The band gap of Si2N2O (Cmc2_1) should come to 5.345 eV, within 0.010 eV. The biaxial strain in the (001) plane that achieves this is sought with PBEsol+D3(BJ) in the unnamed code. The available settings are -2.4, -1.6, -0.8 and 0 %, and nothing in between can be run.

Run one: 0 %, giving 5.094 eV. Run one took an extreme setting and fell short. Settings on one side are all that is left. Trying -0.8 % gives 5.227 eV. By a linear estimate, the target lies near -1.51 %. The next run uses the nearest setting, -1.6 %, and returns 5.342 eV. Here the search ends, since the result is within the tolerance.